The mean nearest-neighbour distance of In2CS (R3m) is to be brought to 2.2687 Å, within 0.0020 Å. The required biaxial strain in the (0001) plane is found by runs with LDA, done in CP2K. Only the settings -2, -1, 0, +1 and +2 % are available for runs.

The starting point is 0 %. There, 2.2530 Å is found. +1 % is chosen next. The reason is that the current value is too low and stretching a crystal usually moves its atoms apart. The run at +1 % gives 2.2612 Å. By a linear estimate, about +1.9 % is needed. This is rounded to +2 %. There, 2.2693 Å is obtained. With this, the tolerance is met after three runs. No further runs are made.